The task is to find the biaxial strain in the (100) plane at which Ti3MoSi3Ge (Pmm2) has a volume per atom of 14.679 Å³, within 0.020 Å³, using PBEsol in GPAW. Calculations are available only at the following settings: 0, +0.8, +1.6 and +2.4 %.

Starting at 0 %, the value comes out as 14.504 Å³. Because stretching a crystal usually gives it more volume and the value so far is too low, +1.6 % is the setting to try next. It gives 14.724 Å³. The runs at 0 % and +1.6 % lie on either side of the target. At +0.8 %, in between, the value is 14.618 Å³. No available setting meets the target of 14.679 Å³. The results for the neighbouring settings +0.8 % and +1.6 % bracket it, but neither lies within the tolerance. The closest is +1.6 %, with 14.724 Å³. A straight line between the two results reaches the target at about +1.26 %.